In this section I look for the pressure that brings the mean nearest-neighbour distance of WMoO6 (P4/mmm) to 1.918 Å, within 0.001 Å, with calculations done in SevenNet 0.13.0 at the SevenNet-0 level. Only the settings 0, 2.5, 5 and 10 GPa were available for the runs.

At 0 GPa, the first calculation gives 1.925 Å. Physics gives a clear hint here: pressure usually brings the atoms closer together. With the value too high, the next setting to try was 2.5 GPa, and it produced 1.918 Å. That is within the tolerance, so this run concluded the search.